Search among crystals with the zinc-blende structure for a given lattice parameter a

I searched 15 crystals with the zinc-blende structure for a lattice parameter a of 4.5736 Å within 0.0800 Å. The lattice parameter a of each candidate was computed individually with PET-OMAD-S in UPET 0.3.1.

Below, each candidate is listed with its mean atomic mass, which is already known.

```json
[
  {"candidate": "MgSe", "mean atomic mass (u)": 51.64},
  {"candidate": "BAs", "mean atomic mass (u)": 42.87},
  {"candidate": "GaN", "mean atomic mass (u)": 41.87},
  {"candidate": "VN", "mean atomic mass (u)": 32.47},
  {"candidate": "AlSb", "mean atomic mass (u)": 74.37},
  {"candidate": "CdTe", "mean atomic mass (u)": 120.00},
  {"candidate": "SiSn", "mean atomic mass (u)": 73.40},
  {"candidate": "AlAs", "mean atomic mass (u)": 50.95},
  {"candidate": "LiBr", "mean atomic mass (u)": 43.42},
  {"candidate": "BP", "mean atomic mass (u)": 20.89},
  {"candidate": "GePb", "mean atomic mass (u)": 139.91},
  {"candidate": "LaAs", "mean atomic mass (u)": 106.92},
  {"candidate": "TaC", "mean atomic mass (u)": 96.48},
  {"candidate": "MgTe", "mean atomic mass (u)": 75.95},
  {"candidate": "HfC", "mean atomic mass (u)": 95.25}
]
```

For crystals with the zinc-blende structure, earlier results indicate that the lattice parameter a is mostly larger where the mean atomic mass is higher. I chose the candidates accordingly.

1. I began with TaC, which gave 4.7921 Å.
2. With the result too high, a lower mean atomic mass was called for, and MgTe (75.95 u) came next, giving 6.4373 Å.
3. Contrary to the rule, MgTe took the value further from the target, which shows that the mean atomic mass alone does not decide. As the result was above the target, the next candidate needed a lower mean atomic mass. BP, with 20.89 u, gave 4.5189 Å.

This crystal is the one that was sought, and the search ended after three runs.